Among 12 crystals that contain zinc, a crystal is sought whose formation energy equals -1.861 eV/atom to within 0.070 eV/atom. Candidates are calculated one after the other with MACE-MPA-0+D3(BJ) in MACE.

The table below lists the candidates together with their mean atomic masses, which are already known.

| candidate | mean atomic mass (u) |
|---|---|
| Zn2Cd2GePbO8 (Pmm2) | 54.5 |
| ZnBe3Te3S (R3m) | 63.4 |
| Zn2Ga3InO8 (Cm) | 41.6 |
| MgZnCdO3 (P3m1) | 41.7 |
| Zn4SeS3 (Amm2) | 54.6 |
| ZnSn3O4 (Pmm2) | 60.7 |
| ZnHgSnTe3 (Cm) | 127.9 |
| MgZnO2 (Pmn2_1) | 30.4 |
| Zn3Cd5S8 (Cm) | 63.4 |
| ZnSn3O4 (P4mm) | 60.7 |
| Mg2Zn3O5 (I-4m2) | 32.5 |
| Zn3BeCd4Se8 (Pm) | 80.4 |

In earlier results for crystals that contain zinc, the mean atomic mass and the formation energy mostly rise together: a higher mean atomic mass goes with a higher formation energy. This is used to select candidates. A first calculation for ZnHgSnTe3 yields -0.141 eV/atom. With the value too high, ZnBe3Te3S is chosen next for its lower mean atomic mass of 63.4 u. Its result is -0.437 eV/atom. As the value exceeds the target, the next candidate is chosen with a lower mean atomic mass. This is MgZnO2 (30.4 u), which yields -2.213 eV/atom. A straight line through the last two results puts the target at a mean atomic mass of about 36.9 u. Mg2Zn3O5 comes nearest among those left, at 32.5 u. It gives -2.077 eV/atom. As the value falls short of the target, the next candidate is chosen with a higher mean atomic mass. This is Zn2Ga3InO8 (41.6 u), which yields -1.871 eV/atom. Having reached the target after five runs, the search ends with this crystal.